The search concerns which of 11 films with (0001) faces that contain indium has a work function of 3.5 eV to within 0.1 eV. Candidates are evaluated one by one using PBEsol in GPAW.

Below, the candidates are given with the mean nearest-neighbour distance known from earlier calculations.

\begin{tabular}{lrrr}
\hline
candidate & crystal structure & film & mean nearest-neighbour distance (Å) \\
\hline
In2Ag(0001) & – & 7 Å, In at the surface & 2.852 \\
Ga4In2Au3(0001) & P-3m1 & 10.8 Å & 2.659 \\
SrIn3(0001) & P6\_3/mmc & 5.0 Å & 3.224 \\
InMo3Se3(0001) & P6\_3/m & 11.2 Å & 2.644 \\
InMo3Te3(0001) & P6\_3/m & 4.6 Å & 2.704 \\
InC(0001) & P6\_3/mmc & 12.5 Å & 2.223 \\
Ti3In(0001) & P6\_3/mmc & 7.1 Å & 2.849 \\
Li3Zn2In4(0001) & – & 9 Å, Zn at the surface & 2.752 \\
InCu2Sn2(0001) & – & 13 Å, In at the surface & 2.617 \\
In2Ag2Sn(0001) & – & 12 Å, Sn at the surface & 2.833 \\
AlIn2Ni2(0001) & – & 10 Å, Al at the surface & 2.512 \\
\hline
\end{tabular}

The choice of candidates is guided by earlier results for films with (0001) faces that contain indium, in which those with a larger mean nearest-neighbour distance mostly show a smaller work function.

Calculation of the first candidate, In2Ag(0001), gives 3.8 eV. A larger mean nearest-neighbour distance is sought next because the value is too high, and SrIn3(0001), with a mean nearest-neighbour distance of 3.224 Å, gives 3.5 eV. The target of 3.5 eV is thus met by this crystal, and no further candidates were examined.